The biaxial strain in the (0001) plane at which Fe5Si3 (P6_3/mcm) attains a specified mean nearest-neighbour distance

For Fe5Si3 (P6_3/mcm), the question is which biaxial strain in the (0001) plane yields a mean nearest-neighbour distance of 2.25 Å, within 0.01 Å. The answer is sought through PBEsol calculations performed with VASP 6.6.1. Calculations are available only at the following settings: -3.6, -2.4, -1.2 and 0 %.

The run at 0 % returns 2.29 Å. At this stage the result is too high. It is known that stretching a crystal usually moves its atoms apart. The search therefore moves to -2.4 %, where the value is 2.25 Å. With this result inside the tolerance, the search stops.